At what biaxial strain in the (100) plane does Si (Cmcm) reach a density of 2.156 g/cm³, within 0.008 g/cm³? Calculations with SevenNet-0 in SevenNet can answer that, as follows. The set of settings is fixed at -3, -1.5, 0, +1.5 and +3 %, and runs outside that set are not possible.

The first calculation is at -3 % and yields 2.192 g/cm³. Here it helps to recall that stretching a crystal usually lowers its density. The value is currently too high, so the next run uses 0 % and gives 2.118 g/cm³. A linear estimate based on the last two runs suggests -1.5 %. The closest setting is -1.5 %, and the calculation there gives 2.156 g/cm³. That counts as a match for the target, and the search is finished after three runs.